The task is to identify, among 12 crystals that contain germanium, a crystal whose effective electron mass equals 0.674 mₑ within 0.020 mₑ. Calculations are performed with r2SCAN in VASP 6.6.1 for one candidate at a time. The table below gives, for each candidate, the band gap obtained in earlier calculations.

```
candidate,structure,band gap (eV)
Sc2GeSnO7,Cm,4.2
LuTaSiGeO8,I-4m2,3.9
Si7GeSn2,Cm,0.5
GeCO4,F-43m,3.9
HfGeO4,P-6m2,5.1
MgZnGeO4,Cm,2.0
HfGeSn2P4,Cm,0.6
Mg3Si2GeN6,P31m,1.4
SiGe2SnO8,P-1,2.6
GeSn5N8,F-43m,0.8
Ge3Sn3N8,R-3m,0.9
Si4GeSnO12,C2,4.5
```

Since earlier results for crystals that contain germanium show a larger effective electron mass mostly accompanying a larger band gap, this relation serves as a guide in the search.

For Mg3Si2GeN6, with which the search opens, the result is 0.278 mₑ. This is too low, so the next candidate should have a larger band gap. We choose SiGe2SnO8, whose band gap is 2.6 eV, and obtain 0.284 mₑ. To raise the value toward the target, a crystal with a larger band gap is chosen next: Sc2GeSnO7, at 4.2 eV, which gives 0.517 mₑ. Because the last result is too low, we move to HfGeO4, whose band gap of 5.1 eV is larger. The calculation yields 0.686 mₑ. This lies within the tolerance around the target of 0.674 mₑ, so this crystal is the one sought, found after four runs.